The task is to find the share of Fe replaced by Mn at which Fe (fcc) has a Poisson's ratio of 0.3395, to within 0.0100. Each run uses PET-OMAD-S in UPET 0.3.1. Runs can only be done at 0, 25, 50, 75 and 100 %. Nothing in between is available.

At 100 %, the first calculation yields 0.3691. With the first run at an extreme setting giving too high a value, there was only one way to go, and 50 % was run next, giving 0.2664. A straight line through the last two runs reaches the target at about 86 %. The nearest available setting is 75 %, which gives 0.3065. Between the neighbouring settings 75 % and 100 % the result passes 0.3395, yet neither lands within the tolerance. 100 % is nearer, at 0.3691. By straight-line interpolation, the target would be reached at about 88 %.